We want to find the number of layers at which HfSe2 (CdI2 type) has a band gap of 1.776 eV, to within 0.010 eV. The calculations are done with PBE0@PBE in GPAW. The crystal structures had been relaxed with PBE+D3(BJ) before these calculations. In this protocol, the allowed settings are fixed to 1, 2, 3 and 4 layers. Intermediate settings cannot be run.

The first run, at 2 layers, gives 1.861 eV. That is too high. With one run we cannot tell which way to go, so a second run is made at 3 layers. It gives 1.807 eV. The last step went the right way but not far enough. We go further, to 4 layers, and obtain 1.780 eV. The target is reached within the tolerance after three runs, and the search is complete.